**Which of the crystals of space group Cm has the wanted bulk modulus**

Target: a bulk modulus of 179 GPa, within 5 GPa. Candidates: 13 crystals of space group Cm. Each is calculated in turn with PET-MAD-S 1.6, using UPET 0.3.1. The volume per atom of each candidate is known from earlier calculations and listed below.

| candidate | volume per atom (Å³) |
|---|---|
| AlGa4InAs2P4 | 21.93 |
| Ge3Sn5C2 | 22.74 |
| Si3Ge2Sn3 | 26.19 |
| Zn4CdSeS4 | 21.25 |
| Al3InSb2P2 | 25.97 |
| YSc4Al2InN8 | 13.92 |
| CaMg2CdS4 | 25.33 |
| Al3GaIn2Sb6 | 31.13 |
| HfTiTaVSi8 | 14.42 |
| ScAl6InN8 | 11.51 |
| Al2GaIn3N6 | 12.92 |
| Li4GeCS6 | 19.95 |
| Al4Ga2Sb5As | 28.21 |

Earlier results for crystals of space group Cm show that those with a larger volume per atom mostly have a lower bulk modulus. This guides the choice. The search starts with Zn4CdSeS4, which gives 69 GPa. The result is below the target. A smaller volume per atom is needed, so Al2GaIn3N6 (12.92 Å³) comes next and gives 170 GPa. A straight line through the last two results puts the target at a volume per atom of about 12.18 Å³. Of those left, ScAl6InN8 (11.51 Å³) is nearest and gives 178 GPa. With this result the target 179 GPa is met, and this crystal is the answer.